### Selecting from crystals that contain aluminium by volume per atom

The aim is to find, among 16 crystals that contain aluminium, a crystal whose volume per atom is 27.315 Å³ to within 0.600 Å³. The volume per atom was computed with PBE+D3(BJ) in VASP, one candidate at a time. Before the search, the mean atomic mass of each candidate was already available. It is listed below.

| candidate | structure | mean atomic mass (u) |
|---|---|---|
| Al2AsNO8 | P222 | 23 |
| Ga3AlN4 | Imm2 | 37 |
| Al4AsPN2 | Imm2 | 30 |
| AlAuCl4 | R-3m | 61 |
| AlGa2B3As6 | P3m1 | 54 |
| NbAlP2I2 | P2/m | 73 |
| AlAuH4 | Cmmm | 38 |
| AlGa3B4P4N4 | P-6m2 | 29 |
| AlGaBP3 | P6_3mc | 33 |
| AlB7P2N6 | Pm | 16 |
| InAlSb2 | R3m | 96 |
| AlB5As6 | Amm2 | 44 |
| Al2AsP | R3m | 40 |
| AlGa2B3N6 | P-6 | 24 |
| LuAlO3 | P3m1 | 50 |
| AlPS4 | I222 | 31 |

The choice is guided by earlier results for crystals that contain aluminium: those with a higher mean atomic mass mostly also have a larger volume per atom.

The search begins with AlB5As6. Its volume per atom is 18.555 Å³. Since the result is too low, we moved to a higher mean atomic mass and calculated NbAlP2I2 (73 u), obtaining 23.615 Å³. Fitting a straight line to the last two results gives a mean atomic mass of about 94 u for the target. The next candidate is InAlSb2 (96 u), the nearest one remaining, which gives 31.950 Å³. The search did not yield a suitable crystal for the target of 27.315 Å³. Based on the values obtained and the rule used to choose candidates, such a crystal should have a mean atomic mass between 73 u and 96 u. There is no untried candidate in this range. The nearest value was that of NbAlP2I2, 23.615 Å³.